Among 8 platinum-doped crystals, the aim is a change in volume per atom of 2.45 % within 0.08 %. Candidates are calculated one after another with PBE in Quantum ESPRESSO. Listed below is the distance to the site's neighbours for each candidate, as found in earlier calculations.

| candidate | crystal structure | defect | mean distance to neighbours (Å) |
|---|---|---|---|
| Fe7Co | Im-3m | Pt-doped, cell of 32 atoms | 2.55 |
| CoNi3Si4 | R3 | Pt-doped, cell of 32 atoms | 2.52 |
| Ti2Al3Ru3 | P-4m2 | Pt-doped, cell of 32 atoms | 2.81 |
| AlFeNiRu | F-43m | Pt-doped, cell of 32 atoms | 2.57 |
| CuAu7 | Fm-3m | Pt-doped, cell of 32 atoms | 2.93 |
| TaCo2 | cubic Laves | Pt-doped, cell of 24 atoms | 2.48 |
| Co2Ni3Si10 | Immm | Pt-doped, cell of 30 atoms | 2.48 |
| NiCu | P4/mmm | Pt-doped, cell of 32 atoms | 2.56 |

Among platinum-doped crystals, a larger distance to the site's neighbours has mostly gone with a smaller change in volume per atom in earlier results, and the search uses this as a guide.

For Pt-doped Fe7Co, the first candidate, the result is 2.18 %.

The next candidate, Pt-doped CoNi3Si4, has a smaller distance to the site's neighbours (2.52 Å), as the last result was too low. It gives 2.41 %.

This is the crystal that was looked for, and the search ends here.